Which of 12 crystals that contain tungsten has a maximum zone-centre phonon frequency without LO shift of 264.4 cm⁻¹, within 30.0 cm⁻¹? To find out, the maximum zone-centre phonon frequency without LO shift was calculated for one candidate after another with PET-OMAD-S in UPET 0.3.1.

The mean atomic mass was already available for all the candidates and is listed below.

| candidate | structure | mean atomic mass (u) |
|---|---|---|
| CaWO4 | I4_1/a | 47.99 |
| HfWC | P3m1 | 124.78 |
| WN | WC type | 98.92 |
| WMoN2 | P-3m1 | 76.95 |
| NbW5 | Cmmm | 168.68 |
| W3Mo4 | R3m | 133.62 |
| TaW2 | I4/mmm | 182.88 |
| CrW3O12 | R-3 | 49.72 |
| Ti2W5 | Fmmm | 144.99 |
| WSO6 | P4/mmm | 38.99 |
| WSiGe | Pm | 94.85 |
| Hf3Zn4W3 | Amm2 | 134.85 |

For crystals that contain tungsten, earlier results suggest that a higher mean atomic mass usually goes with a lower maximum zone-centre phonon frequency without LO shift. This trend helped to decide which candidate to try next.

First, TaW2 was calculated, and the result is 197.1 cm⁻¹. The result falls short of the target, so NbW5 was chosen for its lower mean atomic mass (168.68 u). It gives 248.0 cm⁻¹. The result is within the tolerance of the target, which means this is the crystal being looked for. The search took two runs.